Using r2SCAN in VASP 6.6.1, we calculate the minimum optical phonon frequency of NbP (WC type) at several settings of the biaxial strain in the (10-10) plane, looking for the one that gives 332.08 cm⁻¹ within 1.00 cm⁻¹. Runs are available at -2.25, -1.5, -0.75 and 0 % and at no other settings.

We start at -2.25 % and get 341.38 cm⁻¹. The value from the first run, made at the end of the range, is too high. The remaining settings all lie on one side, so -0.75 % comes next. It yields 323.03 cm⁻¹. A straight line through the last two runs reaches the target at about -1.49 %. The nearest available setting is -1.5 %, which gives 332.72 cm⁻¹. That result is close enough to 332.08 cm⁻¹, and we can stop.